The task is to find the pressure at which the lattice parameter c of AlB3N4 (Imm2) reaches 4.693 Å, within 0.001 Å. This is determined by calculations with PBE+D3(BJ) in VASP 6.6.1. Permitted settings for the runs: 0, 1.5, 3 and 6 GPa.

A first calculation at 6 GPa yields 4.683 Å. Given that the present value is too low and that pressure usually shortens the lattice parameters, the appropriate next setting is 1.5 GPa. It gives 4.699 Å. The linear estimate is 3.2 GPa. The next run is therefore at 3 GPa, and it gives 4.694 Å. This meets the target of 4.693 Å within the tolerance, and the search stops here.